For Ga2TeSe (Fmmm), the biaxial strain in the (001) plane is sought at which the in-plane stress equals -0.38 GPa to within 0.07 GPa. The in-plane stress is calculated with PBE using GPAW 26.7.0. The accessible settings are limited to -1, -0.5, +0.5 and +1 %, and the answer is therefore confined to these values.

A first calculation was made at -1 %. It gave -0.70 GPa. It is known that more stretching needs more tensile stress. As the present value is too low, the search moved to +0.5 %, which gave 0.33 GPa.

A straight line through the last two runs reaches the target at about -0.53 %. The nearest available setting, -0.5 %, gave -0.35 GPa. The result agrees with the target of -0.38 GPa within the tolerance, so no further runs are needed. The search took three runs.